# Identifying one of the crystals that contain indium with a specified minimum direct gap

Target for this search: a minimum direct gap of 3.450 eV, within 0.100 eV, among 16 crystals that contain indium. The candidates are calculated one by one with HSE06@PBE in GPAW 26.7.0. The crystal structures were relaxed beforehand with PBEsol. The mean atomic mass is already known for every candidate and is listed below.

```
candidate,structure,mean atomic mass (u)
NaIn2AgS4,C2/m,61.1
TaInO4,P-4m2,60.0
CsInTe3,P2_1/c,126.1
Al7InN8,Pm,26.0
ZnIn2Te4,I-4,115.1
AlGa2InP4,Pm,50.6
AlIn3N4,P3m1,53.4
Ga3InN4,Pmn2_1,47.5
Al3GaIn2P6,P-4m2,47.2
Ga5InAs6,R3,76.1
AlGa2In2N5,Imm2,46.6
In2GeSnO6,R3,51.7
In2Cd3GeO8,Cm,54.8
Zn2InAgTe4,I-42m,108.0
Al2InSb3,P3m1,89.0
YAl4InN6,Cm,33.0
```

For crystals that contain indium, previous results indicate that the minimum direct gap is mostly smaller when the mean atomic mass is higher. This is used to order the candidates.

First, AlGa2InP4 was calculated, giving 2.234 eV. As the value is too low, the search moved to a lower mean atomic mass, choosing Al7InN8 (26.0 u). The calculation gave 4.084 eV. A linear estimate from the last two results placed the target at a mean atomic mass of about 34.4 u. The nearest candidate left was YAl4InN6 (33.0 u), which gave 3.433 eV. This identifies the crystal in question, and no further candidates were examined.